# Screening crystals of space group P-4m2 by their effective electron mass

The task is to find, among 11 crystals of space group P-4m2, a crystal whose effective electron mass is 0.37 mₑ, allowing a deviation of 0.01 mₑ. We calculate the candidates one after another with PBE+D3(BJ) in VASP. Before we begin, it is helpful to see the band gap of each candidate. The values in the table come from earlier calculations.

```
candidate	band gap (eV)
HgIF	0.531
HgIBr	0.858
CuAgCl2	0.499
CaHgCl4	1.429
ZnHgI4	1.542
Al2SbAs	0.707
HgICl	0.741
CdHgBr4	1.703
ZnHgCl4	2.269
MgHgCl4	2.406
CdHgCl4	1.894
```

It helps to know a trend seen in earlier results for crystals of space group P-4m2: a larger band gap usually comes with a larger effective electron mass. We rely on this trend when picking candidates.

Our starting candidate is MgHgCl4, whose effective electron mass is found to be 0.57 mₑ. We are above the target, so we look for a smaller band gap. The choice falls on CaHgCl4, with 1.429 eV, which gives 0.37 mₑ. Since the value lies within the tolerance, this is the crystal we set out to find. In total the search required two runs.